The question here is which biaxial strain in the (010) plane brings the volume per atom of Zn2CdHg2S5 (Imm2) to 23.854 Å³ within 0.040 Å³, and we address it with PBE in VASP 6.6.1. Runs were possible at -1.5, -0.75, 0, +0.75 and +1.5 % and at no other settings, which limits the question to these points.

We begin at +1.5 %, which yields 24.279 Å³. The value so far was too high. Because stretching a crystal usually gives it more volume, the next run used +0.75 %, which gave 24.062 Å³. From the last two runs, a linear estimate puts the target at roughly +0.03 %. At 0 %, the closest setting available, the result is 23.850 Å³. This lies within the tolerance, so the search ends here.